Which of 11 films with (110) faces has a surface energy of 1.685 J/m², to within 0.080 J/m²? The surface energy is calculated for one candidate at a time, with PBE in SIESTA 5.4.2. For each candidate the mean nearest-neighbour distance is known from earlier work, and the values are shown below.

| candidate | crystal structure | film | mean nearest-neighbour distance (Å) |
|---|---|---|---|
| CdTe(110) | rock salt | 12.9 Å | 2.94 |
| AlNi(110) | CsCl type | 14.2 Å | 2.48 |
| ZrO2(110) | I4_1/amd | 5.6 Å | 1.98 |
| Al(110) | fcc | 9.9 Å | 2.81 |
| NbCoPb(110) | half-Heusler | 10.6 Å | 2.53 |
| SrCl2(110) | fluorite | 17.1 Å | 3.00 |
| AlCo(110) | CsCl type | 8.0 Å | 2.45 |
| AlN(110) | rock salt | 7.2 Å | 1.97 |
| Si2C(110) | Imma | 7.6 Å | 1.81 |
| WP(110) | I4_1md | 3.4 Å | 2.41 |
| In(110) | fcc | 10.1 Å | 3.24 |

Earlier results for films with (110) faces show that those with a larger mean nearest-neighbour distance mostly have a lower surface energy, and we use this to guide the choice.

For Al(110), the first candidate, the calculated surface energy is 1.089 J/m². Too low. A smaller mean nearest-neighbour distance should help, so AlNi(110) is next, with a mean nearest-neighbour distance of 2.48 Å. It gives 1.738 J/m². That is within the tolerance, so the search ends here after two runs.